Task: among 12 crystals that contain oxygen, find one with a band gap of 2.3 eV (tolerance 0.2 eV). Method: LDA, in GPAW, one candidate per run. Structural relaxation was done separately, with r2SCAN+D3(BJ).

The mean atomic mass of each candidate is already known:

\begin{tabular}{lrr}
\hline
candidate & structure & mean atomic mass (u) \\
\hline
Cu2GeSnO6 & Pmm2 & 41.4 \\
Si3GeO8 & I-42m & 23.7 \\
TiClO & Pmmn & 33.1 \\
PbO & Pbcm & 111.6 \\
SnO & P4/nmm & 67.4 \\
NbAgSe2O7 & Cmcm & 42.8 \\
MgZrO3 & P4mm & 32.7 \\
MgSn3O4 & Pmm2 & 55.6 \\
Hg2SO4 & P2/c & 71.0 \\
MgGeO3 & Pnma & 29.0 \\
CaH2O2 & P-3m1 & 14.8 \\
Bi2S2O & P4/nmm & 99.6 \\
\hline
\end{tabular}

Trend for crystals that contain oxygen from earlier results: higher mean atomic mass, mostly smaller band gap. The candidates are chosen accordingly. Run 1, CaH2O2: 4.1 eV. Too high, so a crystal with a higher mean atomic mass is next: MgSn3O4, with mean atomic mass 55.6 u. It gives 0.4 eV. The linear estimate for the mean atomic mass is about 34.6 u, and of the remaining candidates TiClO comes nearest, with 33.1 u. It gives 0.0 eV. With TiClO, the result moved away from the target. The rule of thumb fails here, so mean atomic mass is not the only factor. The search continues. Since the last result is too low, the next candidate has a lower mean atomic mass: Si3GeO8, at 23.7 u, giving 3.8 eV. The last two results, joined by a straight line, place the target near a mean atomic mass of 27.4 u. MgGeO3, with 29.0 u, comes nearest and gives 3.3 eV. Too high. Next candidate, higher in mean atomic mass: MgZrO3 (32.7 u), with 2.2 eV. The target is 2.3 eV, and this crystal meets it. Total: six runs.